The task is to find a crystal with an ionisation energy of 6.692 eV, within 0.100 eV. There are 11 films with (001) faces to choose from. We calculate them one by one with LDA in CP2K. We did not relax the structures again. They had been relaxed with PBE before.

The band gap of every candidate is known from earlier calculations. Here they are.

```
candidate	crystal structure	film	band gap (eV)
SiGe6(001)	C2/m	9.2 Å, H-capped	0.77
Si(001)	Ia-3	10.0 Å, H-capped	0.40
Sc5PN4(001)	I4/m	4.8 Å	0.43
ZrO2(001)	I4_1/amd	13.5 Å	2.91
NaVO3(001)	C2/c	8.4 Å	2.83
Sc2AlN3(001)	Immm	9.2 Å	0.85
Sc4InN5(001)	I4/m	6.8 Å	1.13
ZrTiO4(001)	P2/c	5.2 Å	2.85
ScAlO3(001)	C2/m	6.4 Å	3.74
TiO2(001)	Pnma	4.5 Å	1.94
MgGeO3(001)	C2/m	11.8 Å	2.21
```

The band gap helps us here. In earlier results for films with (001) faces, crystals with a larger band gap mostly also had a higher ionisation energy.

We begin with ZrTiO4(001) and obtain 6.529 eV.

The result is too low. A crystal with a larger band gap should help. We choose ZrO2(001), at 2.91 eV, and get 6.265 eV.

Against the rule of thumb, ZrO2(001) takes us away from the target. The band gap is not the only factor. The search continues. Since the result is too low, we pick a crystal with a larger band gap, namely ScAlO3(001) (3.74 eV), and get 6.660 eV.

The result is close enough to 6.692 eV, and the search stops here.